For NbWO4 (Cmmm), the strain normal to the plane depends on the biaxial strain in the (001) plane. This search finds the biaxial strain in the (001) plane that gives a strain normal to the plane of −0.93 %, within 0.20 %. The calculations are done with PBE in VASP 6.6.1. Calculations are restricted to the settings -2.4, -1.2, +1.2 and +2.4 %.

The search starts at +2.4 %. The result is −1.58 %.

The current value is too low. It is known that a crystal that is stretched in a plane usually gets thinner across it. The search therefore moves to +1.2 %, which gives −0.87 %.

The result matches the target of −0.93 % within the tolerance. No further runs are needed.